Target: a lattice parameter a of 5.80 Å for GeS2 (I-42d), within 0.01 Å. Setting: share of S replaced by Te. Method: r2SCAN in the unnamed code. Calculations are available only at 0, 3.12, 5 and 12.5 %.

A first run at 3.12 % yields 5.72 Å. This is too low. One run does not show which way to go. A second run at 12.5 % gives 5.80 Å. The tolerance is met, and the search ends here.